**Which of the crystals that contain magnesium has the wanted maximum zone-centre phonon frequency without LO shift**

The task is to find which of 11 crystals that contain magnesium has a maximum zone-centre phonon frequency without LO shift of 278.8 cm⁻¹, to within 20.0 cm⁻¹. We work through the candidates one by one. The calculations use PET-MAD-S 1.6 in UPET.

Earlier calculations give the bulk modulus for each candidate. They are listed in the table below.

```
candidate   structure  bulk modulus (GPa)
Mg5Cd3S8         P3m1                58.6
SrMgSi          P-6m2                37.2
MgZnTe2           R3m                39.8
CaMgHN          I-4m2                72.1
Ba2MgWS6        Fm-3m                66.5
SrMgSe2          R-3m                54.9
Mg2GeSnN4          Pc               138.5
MgSnTeC           R3m                42.2
Mg2Sn2Te3S       Pmmm                47.1
MgCd2HgTe4       Amm2                37.7
MgHfSi       P6_3/mmc               103.7
```

Among crystals that contain magnesium, a higher bulk modulus mostly goes with a higher maximum zone-centre phonon frequency without LO shift. This is known from earlier results. It guided my choice. The search begins with MgHfSi. Its maximum zone-centre phonon frequency without LO shift is 389.9 cm⁻¹. Since the result is too high, we look for a lower bulk modulus. CaMgHN has 72.1 GPa. Its result is 1039.0 cm⁻¹. CaMgHN did not behave as expected. Its result is further from the target. This shows that bulk modulus is not the only factor. We keep searching. Since the result is too high, we look for a lower bulk modulus. MgCd2HgTe4 has 37.7 GPa. Its result is 251.3 cm⁻¹. We draw a straight line through the last two results. It meets the target at a bulk modulus of about 38.9 GPa. The nearest remaining crystal is MgZnTe2 (39.8 GPa). Its result is 271.5 cm⁻¹. It meets the target within the tolerance. The search needed four runs to find this crystal.